Using CP2K with PBE, I went through 13 crystals of 5 elements one at a time to find one with an effective hole mass of 1.86 mₑ, within 0.05 mₑ. The crystal structures were relaxed with PBEsol beforehand.

The table lists the band gap of each candidate, known from previous calculations.

| candidate | band gap (eV) |
|---|---|
| Hf3Si2GeSn2O16 (Pmm2) | 2.120 |
| ScTaNbAlO8 (P2) | 3.303 |
| Y3ScGa4In4N12 (P3m1) | 1.271 |
| ZrHfTiSiO8 (Imm2) | 2.294 |
| Mg2Cd2SiGeO8 (Imm2) | 1.750 |
| LaScAlInO6 (I-4) | 1.976 |
| Mg4Si2GeSnN8 (P1) | 2.954 |
| Al5Ga2InSb2As6 (Pm) | 0.622 |
| SiGeSnPbO8 (Imm2) | 0.439 |
| ZrTiSnPbO6 (Pmm2) | 1.568 |
| KNaHf4Bi2O12 (Pmm2) | 3.482 |
| BaTiSnPbO6 (I-4) | 2.852 |
| SrTiSnPbO6 (P4mm) | 1.768 |

For crystals of 5 elements, previous results show the effective hole mass is mostly larger where the band gap is larger. We use this to pick the next candidate.

Candidate 1 is Al5Ga2InSb2As6, with an effective hole mass of 0.29 mₑ.

The result is below the target, so the next candidate should have a larger band gap. ScTaNbAlO8 has 3.303 eV and comes out at 1.85 mₑ.

That is the one. Finished after two runs.